### Screening crystals that contain silicon by formation energy

This entry searches 14 crystals that contain silicon for one with a formation energy of -2.754 eV/atom, allowing 0.100 eV/atom. I calculate candidates in turn with PBE+U, using VASP 6.6.1.

Here is the mean atomic mass of each candidate, known beforehand.

| candidate | structure | mean atomic mass (u) |
|---|---|---|
| NiAg2SiO4 | Pc | 45.81 |
| MgCr2Si2O8 | P-3c1 | 24.04 |
| Mn4SiSnO8 | I-4m2 | 35.32 |
| CrTlSiO4 | P2_13 | 49.78 |
| GdIr3SiB3 | P6_3/m | 99.30 |
| Eu2Al6AgSi4 | R-3m | 52.77 |
| Ni2Ag2Si2O7 | Ama2 | 38.56 |
| Ca2MnSi2O7 | P-42_1m | 25.27 |
| Na3Gd3WSi4 | P3m1 | 76.08 |
| NaVSiO5 | C2/c | 22.75 |
| Tl2Ni2Si2O7 | Ama2 | 53.41 |
| Ba2NiSi2O7 | P2_12_12 | 41.79 |
| SrMnSi3O9 | P-6c2 | 26.49 |
| LiMnSi2O6 | C2/c | 21.40 |

For crystals that contain silicon, those whose mean atomic mass is higher have mostly had a formation energy that is higher as well, according to earlier results. That guides which candidate comes next.

The calculation for Tl2Ni2Si2O7, the first candidate, gives -2.043 eV/atom.

Since the value is too high, a lower mean atomic mass is needed. Ni2Ag2Si2O7 has 38.56 u and gives -1.872 eV/atom.

Against the tendency, Ni2Ag2Si2O7 moved the value away from the target. Mean atomic mass is clearly not all that counts. I continue. Since the value is too high, a lower mean atomic mass is needed. LiMnSi2O6 has 21.40 u and gives -2.815 eV/atom.

The search is complete after three runs, since this crystal is the one that was looked for.